Target density for GaSb (zinc blende): a scan over share of Sb replaced by Bi

At which share of Sb replaced by Bi does GaSb (zinc blende) have a density of 6.4 g/cm³, to within 0.1 g/cm³? We address this with r2SCAN calculations in the unnamed plane-wave code. The set of possible settings was limited to 0, 25, 50, 75 and 100 %.

The starting point is 100 %. It gives 7.2 g/cm³.
Since the first setting lies at one end of the range, a result that is too high leaves only one side open. The search moves to 75 %. This run gives 6.8 g/cm³.
A linear estimate from the last two points puts the target near 50 %. We run at 50 %, the closest setting available. The result is 6.4 g/cm³.
The result falls within the tolerance. In total, the search took three runs.